Among 16 crystals that contain fluorine, a crystal is sought whose electronic permittivity is 2.489, within 0.040. Each candidate is calculated in turn with PBE, using VASP.

The band gap of every candidate is known from previous calculations and is tabulated as follows.

```
candidate         structure  band gap (eV)
RbZnF3     cubic perovskite           3.63
H4NF                 P6_3mc           5.96
Sr3CaF8               Pm-3m           6.71
CaClF              P6_3/mmc           5.54
Rb2CaMgF6             Fm-3m           6.76
Mg3PbF8               Pm-3m           4.18
AgHF2                  R-3m           1.66
SrF2               fluorite           6.74
SrMgF4               P4/mmm           5.63
LiHF2                  R-3m           8.08
KCaF3      cubic perovskite           6.13
LaScF6                 P2/m           4.80
LaF3              ReO3 type           6.84
Na3LiF4               Pm-3m           6.43
InHF2                P4/mmm           0.96
NaMgF3     cubic perovskite           5.94
```

The choice is guided by earlier results for crystals that contain fluorine: in these, a larger band gap mostly accompanies a lower electronic permittivity. First, KCaF3 is calculated, giving 2.023. The value lies below the target. The next candidate has a smaller band gap: RbZnF3, at 3.63 eV, which gives 2.480. This matches the target of 2.489 within the tolerance, so the search is complete.